# Selecting from crystals of two elements by volume per atom

This section searches 15 crystals of two elements for a volume per atom of 8.1 Å³, with a tolerance of 0.9 Å³. We compute the volume per atom of one candidate after another with RPBE+D4 in VASP 6.6.1. The table below gives the known mean atomic mass of each candidate.

| candidate | structure | mean atomic mass (u) |
|---|---|---|
| PdBi2 | C2/m | 175 |
| HfB | rock salt | 95 |
| BiTe | rock salt | 168 |
| BAs | zinc blende | 43 |
| Au2Pb | cubic Laves | 200 |
| PbTe | rock salt | 167 |
| PbF2 | fluorite | 82 |
| TaSi2 | P6_222 | 79 |
| TiO2 | C2/m | 27 |
| SnO2 | fluorite | 50 |
| CO2 | I-42d | 15 |
| MgO2 | Pa-3 | 19 |
| EuS | rock salt | 92 |
| NaF | rock salt | 21 |
| AgBr | rock salt | 94 |

Earlier calculations on crystals of two elements reveal a trend: the crystals with a higher mean atomic mass mostly show a larger volume per atom as well. The search follows this trend.

We take NaF first and obtain a volume per atom of 13.6 Å³. Too high a value calls for a lower mean atomic mass. With 15 u, CO2 fits, and its calculation yields 7.7 Å³. This crystal matches the target 8.1 Å³ and ends the search after two runs.